At which biaxial strain in the (001) plane does ZrHf4N5 (I4/m) have an in-plane stress of −6.015 GPa? A deviation of up to 1.000 GPa is accepted. The search uses r2SCAN calculations run in VASP. The set of accessible settings is limited to -1.6, -0.8, +0.8 and +1.6 %.

A first run at +0.8 % gives 5.170 GPa.

The current value is too high. It is known that more stretching needs more tensile stress. The next setting is chosen on that basis. The run uses −0.8 %. It gives −5.772 GPa. This matches the target of −6.015 GPa closely enough. The search ends.